Finding the biaxial strain in the (001) plane that gives CsW2O6 (Fd-3m) the mean nearest-neighbour distance we want

Here is how I looked for the biaxial strain in the (001) plane that brings the mean nearest-neighbour distance of CsW2O6 (Fd-3m) to 2.1150 Å, within 0.0005 Å. All runs used SevenNet-0 in SevenNet. Runs are possible at -1, 0, +1 and +2 % and at no setting in between.

I started at +1 %, which gave 2.1165 Å. With the current value too high, and given that stretching a crystal usually moves its atoms apart, the sensible next step was 0 %. It produced 2.1152 Å. Since that falls inside the tolerance, no further runs were needed. In total it took two runs.